BN (wurtzite): strain along [1-100] under uniaxial stress for a specified maximum zone-centre phonon frequency without LO shift

Goal: a maximum zone-centre phonon frequency without LO shift of 1116.8 cm⁻¹ for BN (wurtzite), within 1.0 cm⁻¹, set by strain along [1-100] under uniaxial stress. All runs are PBE calculations in VASP 6.6.1. Permitted settings for the runs are -2.4, -1.2, 0, +1.2 and +2.4 %. Intermediate values are not available.

Run 1 is at 0 %: 1110.2 cm⁻¹.

The result falls short of the target. A second run at -2.4 %, to find the direction, gives 1126.9 cm⁻¹.

A linear estimate from the last two runs puts the target at about -0.9 %. The run at -1.2 %, the closest setting, gives 1117.2 cm⁻¹.

This is close enough to 1116.8 cm⁻¹. The search is complete.